I want to find which of 11 crystals of space group P2/m has a net spin moment per atom of 1.26 μB, within 0.05 μB. I calculate the net spin moment per atom for one candidate at a time with PBE in VASP. The density of states near the Fermi level for every candidate is known from previous runs. Here they are:

```
candidate   DOS within 0.2 eV of the Fermi level (states/eV per atom)
MnMoB8                                                           0.13
MnFe2Ni                                                          1.54
MnNi2Pt                                                          0.87
MnCo3                                                            1.16
Co5Ru                                                            1.40
NaNbCrS4                                                         0.26
FeCoNi                                                           0.82
Fe2Ni2PdPt                                                       0.86
FeNi                                                             0.81
LiV2AgO4                                                         0.57
Li4MnCuO4                                                        0.30
```

Earlier results for crystals of space group P2/m show that those with a higher density of states near the Fermi level mostly have a larger net spin moment per atom. I use this to choose the next candidate.

1. I started with Li4MnCuO4 and got 0.40 μB.
2. That falls short, so I went to a higher density of states near the Fermi level with Fe2Ni2PdPt (0.86 states/eV per atom): 1.28 μB.

Good enough: this crystal meets the target, and it took two runs.